This section describes a search among 16 crystals of three elements for a density of 5.303 g/cm³, allowing 0.100 g/cm³. Candidates are calculated one at a time with PBEsol+D3(BJ) in SIESTA. Before the search begins, the mean atomic mass is known for all candidates. The values are listed below.

```
candidate                  mean atomic mass (u)
NaCdF3 (cubic perovskite)                    38
In2SeS (R3m)                                 85
MgZnO2 (P3m1)                                30
GaAlSb2 (P-4m2)                              85
AlIn2Sb3 (I-4m2)                            104
CaMg2Bi2 (P-3m1)                            101
Al3As2P (Imm2)                               44
In5As2P3 (R3m)                               82
AlIn4Sb5 (Imm2)                             110
Ge3SnO8 (Immm)                               39
KSbF6 (Fm-3m)                                34
Hg2SeS (P3m1)                               128
SnSeS (Cm)                                   77
MgZnO2 (P-4m2)                               30
Ga2InP3 (Imm2)                               58
MgSnO3 (R32)                                 38
```

The search is guided by a trend seen in earlier results for crystals of three elements, namely that those with a higher mean atomic mass mostly also have a higher density. Our first calculation is for Al3As2P, and the result is 3.321 g/cm³. To raise the value, the next candidate is CaMg2Bi2, with a higher mean atomic mass, namely 101 u. Its result is 5.923 g/cm³. Since the value is too high, we choose In2SeS, which has a lower mean atomic mass of 85 u. The calculation yields 5.301 g/cm³. This value lies within the tolerance of the target, so this crystal is the one we were looking for.